The target is a minimum direct gap of 1.600 eV for InGaZnO4 (R3m), within 0.020 eV. The setting to vary is biaxial strain in the (11-20) plane. Each run uses r2SCAN in VASP 6.6.1. The settings at which a calculation may be performed are restricted to -3, -1.5, 0, +1.5 and +3 %.

The first result is 1.720 eV. It comes from the run at 0 %.

Too high so far. One point cannot show the trend. The next run is at +3 %, and it gives 1.446 eV.

The last two runs give a straight line. That line hits the target at roughly +1.3 %. So the next run is at +1.5 %. It yields 1.586 eV.

The value is close enough to the target. No further runs are needed.

All runs are collected in the table below. The order is the order of calculation.

| strain (%) | minimum direct gap (eV) |
|---|---|
| 0 | 1.720 |
| 3 | 1.446 |
| 1.5 | 1.586 |